Problem: among 9 crystals that contain iron, find one with a transverse speed of sound within 0.07 km/s of 2.39 km/s. Method: MACE-MPA-0, in MACE, calculating one candidate after another.

We start from known values. The mean nearest-neighbour distance of each candidate has been calculated before, and the table shows the results.

```
candidate    structure  mean nearest-neighbour distance (Å)
Fe2Co2Pd           R3m                                2.539
FeCo2Ni4Ag        Pmm2                                2.508
Fe4B3             C2/c                                1.962
Fe3Ni2AgPt6       C2/m                                2.668
Fe3CoNi5Pd3       Pmm2                                2.559
Fe3NiPt           P2/c                                2.519
ZrFe6Si6        P6/mmm                                2.399
Mn3Fe5           Im-3m                                2.441
Fe4NiPd2Pt        C2/m                                2.636
```

Among crystals that contain iron, a larger mean nearest-neighbour distance mostly goes with a lower transverse speed of sound, according to earlier results. This helps us choose the next candidate.

We start with Mn3Fe5. The calculation gives 3.16 km/s.

We are above the target, so we move to Fe4NiPd2Pt, with a larger mean nearest-neighbour distance of 2.636 Å. Its result is 2.64 km/s.

Too high. We therefore choose Fe3Ni2AgPt6, whose mean nearest-neighbour distance is larger (2.668 Å), and find 2.35 km/s.

We have found the crystal we were looking for, which ends the search.